Which of 14 films that contain oxygen reaches an electron affinity of 2.76 eV within 0.10 eV? We answer this by calculating each candidate in turn with PBE+D4 in VASP 6.6.1. We take the crystal structures as relaxed with PBE and do not relax them again.

Earlier calculations give the band gap of each candidate, as the table lists.

```json
[
  {"candidate": "Mg2ZnO3(010)", "crystal structure": "Immm", "film": "4.3 Å", "band gap (eV)": 2.2},
  {"candidate": "SiO2(001)", "crystal structure": "–", "film": "9 Å, O at the surface", "band gap (eV)": 3.5},
  {"candidate": "Al2CuAgO4(11-20)", "crystal structure": "P-6m2", "film": "7.3 Å", "band gap (eV)": 1.0},
  {"candidate": "Ga2O3(100)", "crystal structure": "C2/m", "film": "6.1 Å", "band gap (eV)": 2.0},
  {"candidate": "InHO2(100)", "crystal structure": "Pmn2_1", "film": "10.0 Å", "band gap (eV)": 1.5},
  {"candidate": "MgSiO3(100)", "crystal structure": "C2/m", "film": "6.3 Å", "band gap (eV)": 4.8},
  {"candidate": "Ag2O3(010)", "crystal structure": "Fdd2", "film": "12.9 Å", "band gap (eV)": 0.2},
  {"candidate": "LaBO3(010)", "crystal structure": "P2_1/m", "film": "10.3 Å", "band gap (eV)": 3.8},
  {"candidate": "ZnO(10-10)", "crystal structure": "wurtzite", "film": "14.2 Å", "band gap (eV)": 0.8},
  {"candidate": "La2O3(0001)", "crystal structure": "P-3m1", "film": "18.5 Å", "band gap (eV)": 4.0},
  {"candidate": "BaSrO2(110)", "crystal structure": "P4/mmm", "film": "5.4 Å", "band gap (eV)": 1.6},
  {"candidate": "Si5Se2O8(001)", "crystal structure": "–", "film": "9 Å, Se at the surface", "band gap (eV)": 2.4},
  {"candidate": "CsClO4(001)", "crystal structure": "F-43m", "film": "16.2 Å", "band gap (eV)": 5.2},
  {"candidate": "Al2O3(100)", "crystal structure": "C2/m", "film": "17.4 Å", "band gap (eV)": 4.3}
]
```

The search draws on earlier results for films that contain oxygen, in which the electron affinity is mostly smaller where the band gap is larger.

Ga2O3(100) comes first and gives 5.02 eV. The result exceeds the target. We therefore pick Al2O3(100), whose band gap is larger at 4.3 eV, and obtain 2.53 eV. From a linear estimate, the target lies at a band gap of about 4.1 eV. Among the candidates left, La2O3(0001) is closest with 4.0 eV, giving 1.58 eV. The rule of thumb fails for La2O3(0001), whose result moves away from the target, showing that the band gap does not settle everything. The search proceeds. Since the value lies below the target, we choose a smaller band gap and calculate Mg2ZnO3(010) (2.2 eV), which gives 2.81 eV. The search therefore ends with this crystal after four runs.